We calculate the mean nearest-neighbour distance of Ga2FeTe4 (P-42m) with PBEsol in VASP 6.6.1 at several values of the biaxial strain in the (001) plane, and stop when it reaches 2.5892 Å within 0.0005 Å. At present the workflow accepts just the settings 0, +1, +2 and +3 %.

The first run, at +1 %, gives 2.5854 Å. The last run leaves the value too low. It is known that stretching a crystal usually moves its atoms apart. Accordingly, the next run takes +2 %, giving 2.5891 Å. This is within the tolerance, so the search ends.